I looked for the biaxial strain in the (0001) plane at which the mean nearest-neighbour distance of Sc3GaO6 (R3) hits 2.021 Å (tolerance 0.001 Å), using r2SCAN in VASP. Runs are only available at -0.5, 0, +0.5 and +1 %.

At 0 % the result is 2.016 Å. So far the result is too low. Because stretching a crystal usually moves its atoms apart, the setting moves to +1 %, which gives 2.027 Å.

A linear estimate from the last two runs points to about +0.45 %, so I ran the nearest setting, +0.5 %: 2.021 Å. That is within the tolerance, so the search stops here.